**Minimum optical phonon frequency of NiPtSi2 (Pmc2_1) as a function of pressure**

At which pressure does NiPtSi2 (Pmc2_1) have a minimum optical phonon frequency of 90.0 cm⁻¹, within 0.8 cm⁻¹? To be answered by PBEsol calculations in the unnamed plane-wave code. Runs are available only at 0, 5, 10 and 15 GPa.

The first calculation, at 0 GPa, gives 79.2 cm⁻¹.

Result of the first run is below the target. That run already sat at the limit of the range, so the search can only move one way. 10 GPa gives 90.2 cm⁻¹. That meets the tolerance. No further runs needed.